# Adjusting biaxial strain in the (111) plane to reach a target minimum optical phonon frequency in Mg3P2 (Pn-3m)

For Mg3P2 (Pn-3m), the biaxial strain in the (111) plane is varied until the minimum optical phonon frequency comes to 74.9 cm⁻¹ within 0.1 cm⁻¹, with each run calculated by SevenNet-0 in SevenNet. At present, the calculations can be carried out at -1.5, -0.75, 0, +0.75 and +1.5 % only.

Starting at 0 %, the calculation gives 72.5 cm⁻¹. As the value is below the target and the direction is not yet known, a run at +1.5 % follows. The result is 74.9 cm⁻¹. The search is complete after two runs, since the value meets the tolerance.